Our question concerns Na (bcc): what share of Na replaced by Li brings its mean nearest-neighbour distance to 3.047 Å, give or take 0.030 Å? To find out, we run PET-OMat-S calculations in UPET. You are limited to the settings 0, 37.5, 87.5 and 100 %, and no runs can be made at values in between.

We begin with a run at 100 %, which gives 2.969 Å. Run one took an extreme setting and fell short. Settings on one side are all that is left. Trying 37.5 % gives 3.409 Å. If we draw a straight line through the two most recent results, it meets the target near 89 %. We therefore run at 87.5 %, the closest setting we can use, and get 3.062 Å. This meets the target of 3.047 Å within the tolerance, and the search is complete.